**Which of the crystals that contain magnesium has the wanted elastic constant C11**

Which of these 13 crystals that contain magnesium reaches an elastic constant C11 of 124 GPa, to within 4 GPa? Candidates were calculated one by one, PET-OMat-S+D3(BJ) in UPET. The table lists the volume per atom for each candidate, from previous calculations.

```
candidate     structure  volume per atom (Å³)
Mg2AsCl             R3m                 25.32
MgMnTe2            P3m1                 31.80
Mg3P2             P-3m1                 18.73
MgCd2Te2Se         P3m1                 31.93
Mg3Bi2            P-3m1                 27.24
MgO         zinc blende                 11.97
Mg2PCl              R3m                 24.16
MgSiP2            I-42d                 20.40
MgCd2Te3          I-4m2                 34.11
Y2MgS4           spinel                 24.06
Mg2BrCl3           P3m1                 23.01
MgZnCd2Te4         P3m1                 32.60
MgO           rock salt                  9.34
```

Among crystals that contain magnesium, a larger volume per atom has mostly gone with a lower elastic constant C11 in earlier results, so the search uses that.

First candidate: MgO (rock salt), with an elastic constant C11 of 300 GPa. Too high. Moving to a larger volume per atom, I ran MgMnTe2 (volume per atom 31.80 Å³) and got 55 GPa. Linear estimate from the last two points: volume per atom about 25.47 Å³. Nearest candidate left: Mg2AsCl at 25.32 Å³. Result: 73 GPa. Below target, so the next candidate has a smaller volume per atom: MgSiP2 at 20.40 Å³. It gives 128 GPa. That is close enough to 124 GPa to be within the tolerance, so this crystal is the one sought.